## Solving for the biaxial strain in the (001) plane at which BaSrCuP2 (Cmc2_1) reaches a target volume per atom

We seek the biaxial strain in the (001) plane at which BaSrCuP2 (Cmc2_1) has a volume per atom of 27.1 Å³, within 0.1 Å³. The calculations use r2SCAN in GPAW 26.7.0. The search is limited to the settings -1, 0, +1 and +2 %.

A run at 0 % comes first. It returns 27.4 Å³. The value so far is too high. We know that stretching a crystal usually gives it more volume. The next setting is therefore -1 %. It gives 27.1 Å³. That lies within the tolerance. The search took two runs.